Target: a mean nearest-neighbour distance of 1.9267 Å for CrCo2CuO4 (C2/m), within 0.0008 Å. Variable: biaxial strain in the (001) plane. Method: PET-OMat-S in UPET 0.3.1. Runs are possible only at the following settings: 0, +0.8, +1.6 and +2.4 %.

The search starts at 0 %, which gives 1.9100 Å.

So far the result is too low. It is known that stretching a crystal usually moves its atoms apart. The next setting is therefore +1.6 %, and it yields 1.9202 Å.

Fitting a straight line to the last two results puts the target near +2.62 %. The run is made at +2.4 %, the nearest available setting, and gives 1.9265 Å.

This meets the target of 1.9267 Å within the tolerance, and the search is complete after three runs.